Which of 10 crystals that contain tellurium has a density of 5.94 g/cm³, within 0.10 g/cm³? To answer this, we calculate the density of one candidate after another with PBE in VASP.

The mean atomic mass of each candidate is already known and is listed below.

| candidate | structure | mean atomic mass (u) |
|---|---|---|
| Pb5Te4Se | C2/m | 162.54 |
| GeSnSb2Te2Se3 | Cm | 103.00 |
| GaHgTeSe | C2 | 119.22 |
| SnTeS | F-43m | 92.79 |
| Zn2BeTeS2 | Imm2 | 55.25 |
| Pb2TeS | Pm | 143.51 |
| Cd2Pb8Te5S5 | Cm | 134.04 |
| NbSnTe2Se2 | P2/m | 104.13 |
| Ge2BiSb3Te8 | Cm | 124.31 |
| Li6SbPTe8 | Amm2 | 75.95 |

Among crystals that contain tellurium, a higher mean atomic mass has mostly gone together with a higher density in earlier results. We use this tendency to choose among the candidates.

1. For Pb2TeS, the first candidate, the density is found to be 7.18 g/cm³.
2. The result exceeds the target. We therefore turn to NbSnTe2Se2, whose mean atomic mass is lower at 104.13 u, and obtain 5.92 g/cm³.

The result matches the target of 5.94 g/cm³ within the tolerance, so this is the crystal we were looking for.